**Selecting among crystals that contain lead by their maximum zone-centre phonon frequency without LO shift**

Using r2SCAN in GPAW, we went through 16 crystals that contain lead one candidate at a time, looking for one with a maximum zone-centre phonon frequency without LO shift of 203.8 cm⁻¹, within 9.0 cm⁻¹. Earlier calculations give the mean nearest-neighbour distance for every candidate, as summarised in the following table.

| candidate | mean nearest-neighbour distance (Å) |
|---|---|
| NaPb (P4/mmm) | 3.330 |
| CaPbPBr (Pmm2) | 2.735 |
| LiPb (Fd-3m) | 3.203 |
| Ge2PbSe3 (P-3m1) | 2.866 |
| HgPbSeS (P3m1) | 2.696 |
| PbTe (NiAs type) | 3.282 |
| GaSnPbH (P3m1) | 2.175 |
| Sn2PbSe3 (P-3m1) | 3.022 |
| Sn2PbS3 (P-3m1) | 2.918 |
| GePb (zinc blende) | 2.742 |
| PbSe (rock salt) | 3.085 |
| IrPb (P6/mmm) | 2.805 |
| Rb2PbCl6 (Fm-3m) | 2.778 |
| Li3Pb (Fm-3m) | 2.893 |
| CdPbS2 (P-4m2) | 2.634 |
| Li2InPb (Heusler) | 2.997 |

Earlier work on crystals that contain lead shows that their mean nearest-neighbour distance and maximum zone-centre phonon frequency without LO shift mostly move in opposite directions: a larger mean nearest-neighbour distance tends to mean a lower maximum zone-centre phonon frequency without LO shift. This informs our choice.

We begin with NaPb, whose maximum zone-centre phonon frequency without LO shift comes out at 158.5 cm⁻¹. This is too low, so we turn to a crystal with a smaller mean nearest-neighbour distance: PbTe, whose mean nearest-neighbour distance is 3.282 Å. It gives 108.0 cm⁻¹. Against expectation, the value for PbTe moved away from the target, so the mean nearest-neighbour distance is only part of the picture. We continue nonetheless. Being below the target, this calls for a candidate with a smaller mean nearest-neighbour distance. LiPb, at 3.203 Å, gives 201.2 cm⁻¹. This is close enough to 203.8 cm⁻¹ to satisfy the tolerance, and we take this crystal as the result.